**Screening crystals that contain arsenic for a target longitudinal speed of sound**

This search covers 11 crystals that contain arsenic and targets a longitudinal speed of sound of 5.297 km/s within 0.100 km/s. The longitudinal speed of sound is calculated for each candidate in turn, with PET-OMAD-S in UPET.

For each candidate, the volume per atom is already known from earlier calculations:

| candidate | structure | volume per atom (Å³) |
|---|---|---|
| Ga6As5N | P31m | 20.3 |
| In6Sb2AsP3 | P3m1 | 28.8 |
| Al4GaInAs2P4 | C2 | 21.9 |
| TaNbMo2As8 | Cm | 17.1 |
| AlInAs2 | R3m | 25.5 |
| B12Bi2SbAs3P6 | Pm | 13.7 |
| Al2GaInSb3As | Pm | 28.5 |
| Al4SbAs2P | R3m | 23.6 |
| Ga4In3As5N2 | R3m | 21.3 |
| Al5SbAs4 | Imm2 | 24.0 |
| B4AsN3 | P-43m | 7.7 |

We are guided by a trend from earlier results for crystals that contain arsenic: a larger volume per atom mostly comes with a lower longitudinal speed of sound.

1. Our first calculation, for In6Sb2AsP3, yields 3.948 km/s.
2. The value is too low, and AlInAs2, having a smaller volume per atom of 25.5 Å³, is therefore examined. It gives 4.537 km/s.
3. By a linear estimate the target lies at a volume per atom of about 21.2 Å³. Ga4In3As5N2 (21.3 Å³) is the nearest candidate left and gives 4.153 km/s.
4. The result for Ga4In3As5N2 breaks the rule of thumb, a reminder that the volume per atom is not the only factor. The search continues. Since the value falls short, we try TaNbMo2As8, whose volume per atom is smaller at 17.1 Å³. It gives 5.323 km/s.

With this result the crystal meets the target of 5.297 km/s, and we stop after four runs.